**Screening films that contain lead for a given electron affinity**

Which of 10 films that contain lead has an electron affinity of 3.322 eV, within 0.020 eV? The electron affinity is calculated for one candidate at a time, with HSE06 in VASP. Structure relaxation was done earlier, with r2SCAN.

The following table shows the band gap for each candidate, taken from earlier calculations.

| candidate | crystal structure | film | band gap (eV) |
|---|---|---|---|
| CdPbTeSe(11-20) | R3m | 4.3 Å | 2.395 |
| SnPb4Te5(11-20) | R-3m | 9.1 Å | 1.249 |
| Sn2Pb3Se4S(11-20) | R3m | 4.2 Å | 1.875 |
| SnPbTe2(110) | P4/mmm | 12.7 Å | 1.104 |
| CdPb4Te4S(11-20) | R3m | 6.6 Å | 0.766 |
| Sn4PbTe4Se(100) | I4/mmm | 4.4 Å | 1.518 |
| PbSe(110) | rock salt | 8.8 Å | 1.720 |
| SnPbTeS(100) | Pmmn | 8.7 Å | 0.978 |
| CdPb4Te5(110) | I4/m | 7.1 Å | 1.464 |
| PbTe(11-20) | NiAs type | 9.0 Å | 1.104 |

Earlier results for films that contain lead show that those with a larger band gap mostly have a smaller electron affinity. This trend guided the choice of candidates. The first calculation, for Sn2Pb3Se4S(11-20), gives 3.154 eV. This falls short of the target. Sn4PbTe4Se(100) is chosen next, since its band gap of 1.518 eV is smaller. The result is 3.469 eV. The last two results define a straight line. It reaches the target near a band gap of 1.685 eV. PbSe(110), with 1.720 eV, is closest. It yields 3.317 eV. This crystal is the one sought. The search needed three runs in total.